The task is to find which of 11 crystals of space group R-3c has a minimum optical phonon frequency of 78.5 cm⁻¹, within 10.0 cm⁻¹. The minimum optical phonon frequency is calculated for one candidate at a time with r2SCAN in VASP 6.6.1.

The candidates and their known mean atomic mass are listed below.

```
candidate  mean atomic mass (u)
GaBO3                        26
ScBO3                        21
Sr3As2                       83
VBO3                         22
InBO3                        35
AlBO3                        17
AlH3                          8
TeO3                         44
La2O3                        65
YAlO3                        33
Al2O3                        20
```

For crystals of space group R-3c, earlier results indicate that the minimum optical phonon frequency is mostly lower where the mean atomic mass is higher. This trend is used to select the next candidate.

For the first candidate, VBO3, the minimum optical phonon frequency comes out as 250.6 cm⁻¹. With the value too high, the next choice is La2O3, whose mean atomic mass of 65 u is higher. The calculation gives 111.3 cm⁻¹. A linear estimate from the last two results puts the target near a mean atomic mass of 75 u. The nearest remaining candidate is Sr3As2 (83 u), which yields 72.1 cm⁻¹. This lies within the tolerance, which identifies this crystal as the one sought.